This search covers 9 crystals that contain titanium. The target is a shear modulus of 22.06 GPa, within 2.00 GPa, and each candidate gets its own MACE-MPA-0+D3(BJ) run in MACE 0.3.16.

Here is the formation energy of each candidate, taken from earlier calculations.

```json
[
  {"candidate": "Ti4SN4O (Cm)", "formation energy (eV/atom)": -1.550},
  {"candidate": "Sr2ZrTiO6 (Amm2)", "formation energy (eV/atom)": -3.392},
  {"candidate": "SrSc2TiO6 (Imm2)", "formation energy (eV/atom)": -3.423},
  {"candidate": "TiSn3Se5S3 (P3m1)", "formation energy (eV/atom)": -0.623},
  {"candidate": "TiNbI8 (C2)", "formation energy (eV/atom)": -0.968},
  {"candidate": "Zr2TiSiO8 (I-4m2)", "formation energy (eV/atom)": -3.318},
  {"candidate": "ZrHfTiSiO8 (I-4m2)", "formation energy (eV/atom)": -3.368},
  {"candidate": "ZrTi2S6 (P-3m1)", "formation energy (eV/atom)": -1.446},
  {"candidate": "Ti2Sn3S10 (C2/m)", "formation energy (eV/atom)": -0.860}
]
```

Among crystals that contain titanium, formation energy and shear modulus mostly move in opposite directions: a higher formation energy tends to mean a lower shear modulus. This guides our choice.

The search begins with ZrHfTiSiO8. The result is 71.82 GPa.

This is too high, so we pick a crystal with a higher formation energy: TiSn3Se5S3, at −0.623 eV/atom. It gives 18.61 GPa.

The linear estimate is a formation energy of about −0.801 eV/atom. The closest remaining candidate is Ti2Sn3S10, at −0.860 eV/atom, which gives 26.67 GPa.

The search ends without a match. The results so far and the search rule point to a formation energy between −0.860 eV/atom and −0.623 eV/atom. No untried candidate lies in that range. The closest result was for TiSn3Se5S3, at 18.61 GPa.